There are 11 crystals of space group P4/mbm to choose from, and the aim is a shear modulus of 33.4 GPa, within 4.0 GPa. Each candidate's shear modulus is computed separately at the PET-MAD-S 1.6 level in UPET. Earlier calculations give the volume per atom of each candidate, as listed in the table below.

| candidate | volume per atom (Å³) |
|---|---|
| CsAsTe2 | 39.7 |
| CsPbI3 | 49.2 |
| TiNb2Si2 | 15.6 |
| TiTa2Si2 | 15.3 |
| Cs2IF | 40.9 |
| RbAsTe2 | 36.8 |
| KAsTe2 | 34.2 |
| LuB2C2 | 9.8 |
| Y2MgSb2 | 26.9 |
| Rb3SiH7 | 15.8 |
| YB2C2 | 10.4 |

Among crystals of space group P4/mbm, a larger volume per atom has generally gone together with a lower shear modulus in earlier results. The search makes use of this.

For Cs2IF, the first crystal calculated, the shear modulus is 6.3 GPa.

Being too low, the result points towards a smaller volume per atom. The choice falls on KAsTe2 (34.2 Å³), which gives 8.4 GPa.

This is too low, so a crystal with a smaller volume per atom is taken next: Y2MgSb2, whose volume per atom is 26.9 Å³. It gives 35.8 GPa.

This crystal therefore meets the requirement, and the search is complete.